# Finding the biaxial strain in the (001) plane that gives SnO2 (rutile) a set band gap

At which biaxial strain in the (001) plane does the band gap of SnO2 (rutile) reach 2.284 eV, within 0.020 eV? G0W0@PBE calculations in ABINIT answer this. Geometries come from an earlier relaxation with PBEsol. The available settings are 0, +1, +2 and +3 %, and no others.

The first run, at 0 %, gives 2.472 eV. The first run used an end setting of the range and its result was too high, so only settings on one side remain. The next is +2 %, which gives 2.243 eV. The target lies between the results at 0 % and +2 %, so the next run is at +1 %: 2.352 eV. Result: no suitable setting. The target 2.284 eV falls between the results of the adjacent settings +1 % and +2 %, both outside the tolerance. Best is +2 %, with 2.243 eV, and a linear estimate gives about +1.6 %.